### Formation energy across crystals that contain titanium: locating a match

Task: among 11 crystals that contain titanium, find one with a formation energy of -0.89 eV/atom, within 0.10 eV/atom. The formation energy is calculated one candidate at a time with SevenNet-l3i5 in SevenNet. Below, the mean nearest-neighbour distance of each candidate, taken from earlier calculations.

| candidate | structure | mean nearest-neighbour distance (Å) |
|---|---|---|
| Zr2HfTiN2 | Amm2 | 2.1819 |
| Ti2PBr | P-6m2 | 2.5428 |
| Mg2Ti3SnO10 | Cm | 1.9321 |
| SrTi2PbO6 | P-6m2 | 2.1429 |
| Sr2HfTiO6 | P4mm | 2.1027 |
| TiNbAl2Ru4 | R-3m | 2.6330 |
| TiSnPb2O6 | Pmm2 | 2.0714 |
| TiTa2NbCo8 | P3m1 | 2.4907 |
| TiSnO4 | I4_1/a | 1.9099 |
| Sr2ZrTiO6 | Pmna | 2.1268 |
| HfTi2O6 | C222 | 1.8373 |

In earlier results on crystals that contain titanium, mean nearest-neighbour distances and formation energies mostly rise together: a larger mean nearest-neighbour distance, a higher formation energy. That guides the choice.

1. Sr2ZrTiO6 comes first, with a formation energy of -3.17 eV/atom.
2. The last result is below the target, so the search moves to a larger mean nearest-neighbour distance. TiNbAl2Ru4, with 2.6330 Å, gives -0.73 eV/atom.
3. A straight line through the last two results puts the target at a mean nearest-neighbour distance of about 2.5998 Å. Closest among those left is Ti2PBr (2.5428 Å), which gives -0.87 eV/atom.

That matches -0.89 eV/atom within the tolerance, so this is the crystal.